We seek the biaxial strain in the (0001) plane at which Al2InAs3 (P3m1) has a density of 4.62 g/cm³, to within 0.01 g/cm³. The density is calculated with r2SCAN using VASP 6.6.1. Consider only -3, -2, -1 and 0 %, since runs at any other setting are not possible here.

We begin at 0 % and obtain 4.42 g/cm³.

The current result is too low. It is known that stretching a crystal usually lowers its density. The search therefore moves to −2 %, which gives 4.56 g/cm³.

A linear estimate based on the last two runs gives about −2.9 %. At −3 %, the nearest available setting, the result is 4.62 g/cm³.

This lies within the tolerance, and the search ends.